# Search for the share of Se replaced by S that gives GaSb3Te2Se4 (Cm) the wanted lattice parameter b

For GaSb3Te2Se4 (Cm), the share of Se replaced by S was sought at which the calculated lattice parameter b equals 3.990 Å within 0.006 Å. All runs used rev-vdW-DF2 in VASP. Runs are restricted to 0, 25, 50, 75 and 100 %.

The search begins at 25 %, where the result is 4.058 Å. A second run at 75 % is needed, since the first value lies above the target and says nothing about the direction. It returns 3.988 Å. Since this is within the tolerance, no further runs are needed, and the search is complete after two runs.